Among 12 crystals that contain lanthanum, we look for one whose density of states near the Fermi level comes to 0.72 states/eV per atom, with a tolerance of 0.02 states/eV per atom. We compute the density of states near the Fermi level candidate by candidate, using SCAN in VASP. The calculations use crystal structures that we relax beforehand with PBE. For every candidate, the mean atomic mass is already known. The table shows these values.

```
candidate           mean atomic mass (u)
LaTe (NiAs type)                   133.3
LaMnPb2 (I4/mmm)                   152.1
LiLaRu2O6 (P4/mmm)                  44.4
La2ZnPt (P4/mmm)                   134.6
La2ZnPd (P4/mmm)                   112.4
LaV2AgO6 (P4/mmm)                   44.5
La2ZnAu (P4/mmm)                   135.0
La2ZnAg (P4/mmm)                   112.8
KLaNb2O6 (P4/mmm)                   46.0
La2ScFeO6 (P4/mmm)                  47.5
LaTiAl2O6 (P-3m1)                   33.7
LaTi2BiO6 (R32)                     54.0
```

To choose the next candidate, I rely on earlier results for crystals that contain lanthanum: those with a higher mean atomic mass mostly have a higher density of states near the Fermi level.

Our first calculation treats LiLaRu2O6 and gives a density of states near the Fermi level of 0.23 states/eV per atom.

The value falls short of the target. We therefore try La2ZnPt, which has a higher mean atomic mass of 134.6 u, and obtain 0.74 states/eV per atom.

The result falls within the tolerance, so this is the crystal the search is after.